Matching a set value of volume per atom in a screen of crystals of three elements

The aim was to identify, among 9 crystals of three elements, a crystal whose volume per atom equals 10.279 Å³ to within 0.500 Å³. Calculations at the PBE level were run with VASP 6.6.1 for one candidate at a time.

The following table lists the candidates together with their known mean atomic mass.

| candidate | structure | mean atomic mass (u) |
|---|---|---|
| Ti4CN | I-4m2 | 36.25 |
| RbPbBr3 | cubic perovskite | 106.48 |
| NbAl9W2 | P-1 | 58.62 |
| InB6Sb7 | R3m | 73.71 |
| NaAu3S2 | C2/m | 113.00 |
| BaMn4Sb12 | Im-3 | 106.95 |
| PrCrGe3 | P6_3/mmc | 82.16 |
| KNdO2 | R-3m | 53.83 |
| ScGaO3 | Pnma | 32.54 |

Since, for crystals of three elements, a higher mean atomic mass has mostly been accompanied by a larger volume per atom in earlier results, candidates are chosen with this in view.

For Ti4CN, calculated first, the result was 13.091 Å³.

The value exceeds the target. Accordingly, ScGaO3, whose mean atomic mass is lower at 32.54 u, was calculated next and yielded 10.419 Å³.

The target of 10.279 Å³ is thus met within the tolerance, and the search is concluded after two runs.